### A search among crystals that contain arsenic for a chosen minimum direct gap

Among 9 crystals that contain arsenic, which one has a minimum direct gap of 0.9 eV to within 0.1 eV? We calculate the minimum direct gap with vdW-DF-C09 in SIESTA 5.4.2, taking one candidate at a time. The atomic positions and cell shapes had already been relaxed with PBEsol before the present calculations. As a guide, the following table lists the known mean atomic mass of each candidate.

| candidate | mean atomic mass (u) |
|---|---|
| GaIn2AsP2 (Imm2) | 72.71 |
| Al5BAs6 (Pmm2) | 49.60 |
| AlIn3As2P2 (Cm) | 72.90 |
| Al3In5AsP7 (Cm) | 59.17 |
| SrZn2As2 (P-3m1) | 73.64 |
| Al2BAs3 (P3m1) | 48.26 |
| SrCd2As2 (P-3m1) | 92.46 |
| AlGa2As3 (Imm2) | 65.20 |
| Al3Ga2AsP4 (R3m) | 41.92 |

For crystals that contain arsenic, earlier results indicate that the minimum direct gap is mostly smaller where the mean atomic mass is higher. The choice of candidates follows this trend.

1. Our first calculation is for Al3Ga2AsP4, and the result is 1.5 eV.
2. Too high. Following the rule of thumb, we move to a higher mean atomic mass and calculate AlGa2As3 (65.20 u), which gives 0.9 eV.

This crystal therefore meets the target of 0.9 eV within the tolerance, and the search ends after two runs.